Search across 13 crystals that contain carbon. Target band gap: 1.34 eV ± 0.30 eV. Each candidate is run with HSE06 in VASP. Geometry came from a prior PBE relaxation.

Mean atomic mass is already known for all candidates:

| candidate | mean atomic mass (u) |
|---|---|
| ScInCdC2 (P-4m2) | 59 |
| Ca2SiCO6 (R32) | 22 |
| BaCd2TeC (P3m1) | 100 |
| TaGaC2 (P6_3mc) | 69 |
| SiGe7Sn2C10 (C2) | 45 |
| HfC (zinc blende) | 95 |
| Si2PbC3 (Imm2) | 50 |
| SiGeAs8C4 (P-43m) | 53 |
| PbCO3 (R3m) | 53 |
| CO2 (P6_222) | 15 |
| Hf2TiSi3C6 (P31m) | 47 |
| SiPbC2 (P-4m2) | 65 |
| SiCO4 (C222_1) | 17 |

The choice follows a trend seen before in crystals that contain carbon. A higher mean atomic mass there mostly means a smaller band gap. The first crystal calculated is Ca2SiCO6, with a band gap of 5.58 eV. The result is above target, so ScInCdC2, with a higher mean atomic mass of 59 u, is next. It gives 1.02 eV. This lies below the target. A crystal with a lower mean atomic mass is tried next: SiGeAs8C4, at 53 u. The result is 0.00 eV. Against expectation, SiGeAs8C4 lands further from the target. So mean atomic mass is not the only factor. Result too low. Next candidate SiGe7Sn2C10, mean atomic mass 45 u, lower than before. Result 2.20 eV. Line through the last two results: mean atomic mass ≈ 48 u. Nearest candidate left is Hf2TiSi3C6 at 47 u. It gives 1.76 eV. This is too high, so a crystal with a higher mean atomic mass comes next: Si2PbC3, whose mean atomic mass is 50 u. It gives 1.54 eV. That matches the target of 1.34 eV, so this crystal is the answer. Search closed after six runs.